## A target transverse speed of sound among crystals that contain tin

Among 14 crystals that contain tin, we look for a transverse speed of sound of 4.20 km/s within 0.07 km/s, computing each candidate with SevenNet-0 in SevenNet 0.13.0. For each candidate we already know the mean atomic mass, given below:

| candidate | mean atomic mass (u) |
|---|---|
| Ti2NbSnO8 (Imm2) | 36 |
| Zr10Al3Sn3 (P-62m) | 84 |
| MgHfZnSnO6 (R3) | 48 |
| CaTa2SnO7 (Imma) | 58 |
| Ge11Sn (Cm) | 76 |
| Rb2Sn2O5 (P4/mmm) | 54 |
| Sr4GeSnO8 (C2/m) | 48 |
| CaSnO3 (R-3) | 41 |
| Ba3Sn2O7 (I4/mmm) | 63 |
| SiGeSn2O8 (I-4m2) | 39 |
| Mg4SiSnO8 (F-43m) | 27 |
| Ti2MnSnO6 (R3) | 37 |
| Si3SnO8 (C2) | 28 |
| GaInSn2O6 (R3) | 52 |

Among crystals that contain tin, a higher mean atomic mass has mostly gone together with a lower transverse speed of sound in earlier results, and the search makes use of this.

We start with SiGeSn2O8. The calculation gives 3.72 km/s. Since the result is too low, we go to a lower mean atomic mass: Mg4SiSnO8, at 27 u, gives 4.16 km/s. The result lies within the tolerance. We take this crystal as the answer and end the search.